To find the pressure at which Ba2TiNbO6 (P4/mmm) attains a lattice parameter a of 4.034 Å, within 0.003 Å, we performed a series of MACE-MPA-0 calculations with MACE. Since runs are possible only at 0, 2.5, 5, 7.5 and 10 GPa, the answer is restricted to these values.

The search started from 5 GPa, which gives a value of 4.062 Å. It is known that pressure usually shortens the lattice parameters. As the current result was too high, this pointed to 7.5 GPa as the next setting, and the run there gave 4.044 Å. From a linear estimate through the previous two runs, the target should lie at about 8.9 GPa. The closest setting that can be used is 10 GPa, and it gives 4.027 Å. The search ended without a suitable setting. The results for the neighbouring settings 7.5 GPa and 10 GPa bracket the target of 4.034 Å, but neither lies within the tolerance. The closer of the two is 10 GPa, at 4.027 Å, and linear interpolation between them places the target at about 9.0 GPa.